Search over the biaxial strain in the (100) plane for a target density of TiVO4 (Cmmm)

I wanted to know at which biaxial strain in the (100) plane the density of TiVO4 (Cmmm) would come to 4.119 g/cm³, within 0.020 g/cm³. This was worked out with PET-OMat-S calculations in UPET. Runs were possible only at the settings -2.4, -1.2, 0, +1.2 and +2.4 %, so the calculations were limited to these values.

The first run, at -1.2 %, gave 4.367 g/cm³. At this point the value was too high. From physics, stretching a crystal usually lowers its density. Following this, +1.2 % was run next and gave 4.207 g/cm³. A linear estimate based on the last two runs gave about +2.5 %. The run at the nearest available setting, +2.4 %, gave 4.129 g/cm³. Since this lay within the tolerance, no further runs were needed, and three runs had been made in total.